Among 10 crystals of space group R3m that contain arsenic, I looked for one with a maximum zone-centre phonon frequency without LO shift of 385.73 cm⁻¹ (within 5.00 cm⁻¹), calculating the candidates one after another with r2SCAN in the unnamed code. The table below lists the mean nearest-neighbour distance for each candidate, taken from earlier calculations.

```json
[
  {"candidate": "AlGa4As5", "mean nearest-neighbour distance (Å)": 2.45},
  {"candidate": "Al7As6P", "mean nearest-neighbour distance (Å)": 2.44},
  {"candidate": "Al4GaAsP4", "mean nearest-neighbour distance (Å)": 2.38},
  {"candidate": "Rb4CdAsP", "mean nearest-neighbour distance (Å)": 3.04},
  {"candidate": "Al3GaInAs5", "mean nearest-neighbour distance (Å)": 2.47},
  {"candidate": "Al5SbAs3P", "mean nearest-neighbour distance (Å)": 2.45},
  {"candidate": "Al7Sb6As", "mean nearest-neighbour distance (Å)": 2.63},
  {"candidate": "In7As6P", "mean nearest-neighbour distance (Å)": 2.62},
  {"candidate": "Ga2In5As7", "mean nearest-neighbour distance (Å)": 2.57},
  {"candidate": "Ga7As6P", "mean nearest-neighbour distance (Å)": 2.43}
]
```

For crystals of space group R3m that contain arsenic, earlier results show that the maximum zone-centre phonon frequency without LO shift is mostly lower where the mean nearest-neighbour distance is larger, so the search follows that trend.

For the first candidate, Al7Sb6As, the calculated maximum zone-centre phonon frequency without LO shift is 358.52 cm⁻¹. That is too low, so the next candidate should have a mean nearest-neighbour distance that is smaller: Ga2In5As7, with 2.57 Å. It gives 261.14 cm⁻¹. The result for Ga2In5As7 moved away from the target, against the rule of thumb, so the mean nearest-neighbour distance is evidently not all that matters. The search continues regardless. Being too low, this calls for a candidate with a mean nearest-neighbour distance that is smaller. Al4GaAsP4, at 2.38 Å, gives 476.75 cm⁻¹. The result is too high, so a crystal whose mean nearest-neighbour distance is larger comes next. That is Al3GaInAs5 (2.47 Å), which gives 383.76 cm⁻¹. This is the one we were after, which ends the search after four runs.